**Finding the share of Sb replaced by As that gives GaIn4Sb5 (Imm2) a chosen density**

At which share of Sb replaced by As does the density of GaIn4Sb5 (Imm2) reach 5.650 g/cm³, within 0.008 g/cm³? This section answers the question with PBEsol calculations in GPAW. You may choose only among 0, 40, 60, 80 and 100 %, since no other settings can be run.

The first run, at 80 %, gives 5.607 g/cm³. The value is below the target. With only one run, the direction is not yet known, so we try 40 % next, which gives 5.680 g/cm³.

A straight line through the last two runs reaches the target at about 56 %. The nearest available setting is 60 %, which gives 5.654 g/cm³. That is close enough to 5.650 g/cm³, and no further runs are needed.